### Screening crystals that contain boron for a given Young's modulus

This brief looks among 12 crystals that contain boron for one with a Young's modulus of 284.7 GPa, with a tolerance of 10.0 GPa. Runs use MACE-MPA-0 in MACE 0.3.16, one candidate at a time.

Earlier calculations supply the following volumes per atom for the candidates.

| candidate | volume per atom (Å³) |
|---|---|
| Al2CoB6 (R-3m) | 8.11 |
| InB5N6 (Cm) | 8.18 |
| Nb2BAs (P6_3/mmc) | 14.82 |
| CoNiB2 (C2/m) | 7.89 |
| FeCo3B4 (Cm) | 7.84 |
| Al2B2Sb2AsP (R3m) | 20.46 |
| Al4B2As5P (Cm) | 19.68 |
| CoNiB2 (Pmn2_1) | 7.87 |
| InB3O6 (C2) | 12.48 |
| Al3Ga2In6BSb12 (P1) | 31.86 |
| GaB3SbAs3 (Ima2) | 17.12 |
| Ti2AlB (P6_3/mmc) | 14.63 |

I rely on a trend from earlier results for crystals that contain boron: those whose volume per atom is larger mostly have a Young's modulus that is lower. I start with FeCo3B4, which gives 328.1 GPa. Above the target, so the next candidate should have a larger volume per atom. InB3O6, at 12.48 Å³, gives 49.2 GPa. From a straight line through the two latest results, the target lies near a volume per atom of 8.56 Å³. InB5N6, with 8.18 Å³, is closest and gives 276.1 GPa. That puts it within the tolerance of the target, so this is the crystal sought, found after three runs.